## Selecting among crystals that contain hafnium by elastic constant C44

This section looks for one among 11 crystals that contain hafnium with an elastic constant C44 of 132.99 GPa, within 5.00 GPa. Candidates are calculated one at a time with PET-OMat-S in UPET 0.3.1.

For each candidate, the formation energy is already known from earlier calculations. The following table gives these values.

```
candidate       structure  formation energy (eV/atom)
HfNiGe             P6_3mc                       -0.72
HfNb4C2N3             R3m                       -0.94
HfVSi        half-Heusler                        0.38
HfFe2         cubic Laves                       -0.32
Hf3Co3Si2Ge           P-6                       -0.74
HfTi5Ge4             P4/m                       -0.65
Hf2Ge2PI             P4mm                       -0.53
HfSi5N8               I-4                       -1.05
ZrHf3N4            I4/mmm                       -1.81
HfSi3Ge2C2            R3m                        0.11
YHfFe4              F-43m                       -0.14
```

For crystals that contain hafnium, a higher formation energy mostly goes with a lower elastic constant C44. The search uses this as a guide.

The first calculation is for YHfFe4. Its elastic constant C44 is 57.08 GPa. This lies below the target. A crystal with a lower formation energy is tried next: HfSi5N8, at -1.05 eV/atom. The result is 133.21 GPa. The value is close enough to 132.99 GPa. This crystal is therefore the answer.